We sought the strain along [1-100] under uniaxial stress at which the volume per atom of SiSn (wurtzite) reaches 28.515 Å³, within 0.030 Å³. The volume per atom was calculated with PBE in CP2K. Only -1, 0, +1 and +2 % are available as settings for the runs.

We started at 0 %. This gives 28.160 Å³. It is known that stretching a crystal usually gives it more volume. The result so far was too low, so the next setting was +1 %. This gave 28.336 Å³. From a straight line through the last two results, the target lies at about +2.0 %. At +2 %, the closest setting, the value is 28.504 Å³. The result is close enough to 28.515 Å³, so no further runs were needed.